**Picking one of the crystals that contain zinc by its longitudinal speed of sound**

Here we search 10 crystals that contain zinc for a longitudinal speed of sound of 4.8 km/s. The tolerance is 0.1 km/s. We calculate one candidate after the other with CHGNet 0.3.0 in the chgnet package.

The table below gives the known mean atomic mass of each candidate.

| candidate | mean atomic mass (u) |
|---|---|
| ZnCd3Se4 (P-43m) | 89.81 |
| MgZnMo2O8 (P2) | 34.13 |
| ZnCdO2 (Cm) | 52.45 |
| ZnCd3S4 (P-43m) | 66.36 |
| TiZn4SiO8 (F-43m) | 33.25 |
| ZnCoO2 (Cm) | 39.08 |
| ZnAl2O4 (spinel) | 26.19 |
| MgZnCd2O4 (R3m) | 47.31 |
| ZnO (wurtzite) | 40.69 |
| LuZn (CsCl type) | 120.17 |

Among crystals that contain zinc, a higher mean atomic mass mostly goes with a lower longitudinal speed of sound, according to earlier results. That helps us pick the next candidate.

1. First up is ZnO, with a longitudinal speed of sound of 5.5 km/s.
2. That is too high. So next we pick a crystal with a higher mean atomic mass: ZnCdO2, at 52.45 u. It gives 4.8 km/s.

That is close enough to 4.8 km/s. This crystal is the one we wanted.